This section determines the biaxial strain in the (001) plane required for MgF2 (rutile) to reach a band gap of 6.486 eV within 0.020 eV. All runs were performed in Elk at the PBEsol level. These calculations start from structures relaxed with a different method, PBE. Only the settings -1.5, 0, +1.5 and +3 % can be used for the runs.

At 0 %, the first calculation yielded 6.693 eV. As the result lies above the target and the trend is not yet known, a second point was calculated at +1.5 %, with the result 6.590 eV. A straight line through the last two runs reaches the target at about +3.0 %. The nearest available setting, +3 %, gave 6.487 eV. At +3 %, the result of 6.487 eV satisfies the target of 6.486 eV. In total, three runs were needed.